Which of 12 films that contain selenium has a band gap of 2.545 eV, within 0.100 eV? We calculate the band gap one candidate at a time with r2SCAN in VASP 6.6.1. The table lists the mean nearest-neighbour distance for every candidate, taken from previous calculations.

| candidate | crystal structure | film | mean nearest-neighbour distance (Å) |
|---|---|---|---|
| ZnCdSe2(11-20) | P3m1 | 8.3 Å | 2.46 |
| Sn3Te2Se(010) | C2/m | 19.7 Å | 2.96 |
| Zn2BeSeS2(010) | Imm2 | 22.2 Å | 2.20 |
| SnPb2Se3(100) | I4/mmm | 4.3 Å | 2.82 |
| CdSe(11-20) | wurtzite | 8.6 Å | 2.60 |
| Sn2TeSe(11-20) | R-3m | 6.5 Å | 2.95 |
| Na2Se(110) | antifluorite | 14.5 Å | 2.89 |
| ZrSe2(100) | Pca2_1 | 10.0 Å | 2.59 |
| MgPb2Te2Se(110) | I4mm | 6.3 Å | 2.83 |
| ZrSeS(110) | Imma | 8.0 Å | 2.53 |
| Zn3SeS2(010) | Imm2 | 17.3 Å | 2.32 |
| PdTeSe(11-20) | P3m1 | 7.8 Å | 2.58 |

The choice of the next candidate follows a trend seen in earlier results for films that contain selenium: a larger mean nearest-neighbour distance mostly accompanies a smaller band gap.

1. We start with ZrSeS(110), which gives 0.756 eV.
2. The result falls short of the target. We turn to Zn2BeSeS2(010), whose mean nearest-neighbour distance is smaller at 2.20 Å, and obtain 3.187 eV.
3. Linear estimation gives a mean nearest-neighbour distance of about 2.29 Å for the target. Among the candidates left, Zn3SeS2(010) lies nearest at 2.32 Å, and its result is 2.456 eV.

This crystal meets the target of 2.545 eV within the tolerance, so the search stops here.